Among 12 crystals of space group R3m that contain sulfur, we look for an effective hole mass of 0.55 mₑ within 0.02 mₑ, running r2SCAN calculations in VASP for one candidate at a time. All structures have already been relaxed with PBE, and we use them as they are.

For each candidate, the band gap is already known from earlier calculations:

| candidate | band gap (eV) |
|---|---|
| Zn2Cd3SeS4 | 1.06 |
| Zn4CdS5 | 2.01 |
| Cd5SeS4 | 1.10 |
| Cd2SeS | 1.00 |
| Zn4CdSe4S | 1.24 |
| Ge3PbSe3S | 0.57 |
| Zn5SeS4 | 2.00 |
| CdPbS2 | 1.37 |
| Zn4HgS5 | 1.25 |
| Zn4SnS5 | 1.75 |
| Al2CS | 1.24 |
| MgZn3CdS5 | 2.08 |

Among crystals of space group R3m that contain sulfur, a larger band gap mostly goes with a larger effective hole mass, according to earlier results. The search uses this to pick candidates. Our first calculation, for Al2CS, yields an effective hole mass of 0.49 mₑ. To bring the value up, we take CdPbS2, a crystal with a larger band gap of 1.37 eV. The result is 0.99 mₑ. A linear estimate from the last two results suggests a band gap of roughly 1.26 eV. The closest remaining candidate is Zn4HgS5, with 1.25 eV, whose calculation yielded 0.54 mₑ. This crystal is the one the search looks for, so it ends here.